At what biaxial strain in the (010) plane does the volume per atom of Ni2Pt2SiGe3 (Pm) reach 14.88 Å³, to within 0.01 Å³? This question is addressed here by calculations with SevenNet-0 in SevenNet. The set of settings at which calculations were possible is limited to -1.5, 0, +1.5 and +3 %.

A first run is made at 0 %, giving 14.90 Å³. The value obtained so far is too high. Since stretching a crystal usually gives it more volume, the next run uses −1.5 %, which gives 14.84 Å³. The search ends without a suitable setting. Although 14.88 Å³ lies between the results for −1.5 % and 0 %, which are adjacent among the available settings, both fall outside the tolerance. Of these, 0 % comes closest, giving 14.90 Å³, and a straight line between the two results would reach the target near −0.5 %.